### Lattice parameter a of BaSrTi2O6 (Amm2) as a function of share of O replaced by P

Goal: the share of O replaced by P where BaSrTi2O6 (Amm2)'s lattice parameter a comes to 7.8956 Å, within 0.0400 Å. Calculations are done with optB88-vdW in SIESTA 5.4.2. The available settings are 0, 4.17, 8.33 and 16.67 %, and no others.

The calculation at 4.17 % comes first. It gives 8.2549 Å.

Too high. One point cannot show the direction. We try 8.33 % and get 8.3468 Å.

The value moved away from the target. We turn around and run at 0 %. It gives 7.9221 Å.

The result is close enough to 7.8956 Å. The search ends after three runs.